Sought: a crystal among 14 single layers with a work function of 5.42 eV, to within 0.04 eV. Calculations use PBE in GPAW 26.7.0, one candidate after another. Each candidate's mean nearest-neighbour distance is known from earlier calculations and appears in the following table.

| candidate | mean nearest-neighbour distance (Å) |
|---|---|
| TaSnTe4 | 2.835 |
| ZrHfAs2Br2 | 2.690 |
| ZrTiWS6 | 2.451 |
| PtMoS4 | 2.413 |
| CoSb2Se4 | 2.663 |
| ZrTe2 | 2.911 |
| Ta2PdSe2S4 | 2.453 |
| VWS4 | 2.378 |
| Hf4Te3Se2S3 | 2.652 |
| TaSnSe2S2 | 2.568 |
| WMo3Te8 | 2.744 |
| GeSn2Te6 | 2.870 |
| NbMoSe4 | 2.563 |
| TaNbPdTe6 | 2.730 |

Earlier results for single layers show that those with a larger mean nearest-neighbour distance mostly have a smaller work function, and this guides the choice.

Calculated first, Ta2PdSe2S4 gives a work function of 5.50 eV. Too high, so the search moves to a larger mean nearest-neighbour distance. NbMoSe4, at 2.563 Å, gives 5.49 eV. That is too high, so a crystal with a larger mean nearest-neighbour distance comes next: TaSnSe2S2, with 2.568 Å. It gives 5.40 eV. The answer is TaSnSe2S2, with 5.40 eV, after three runs.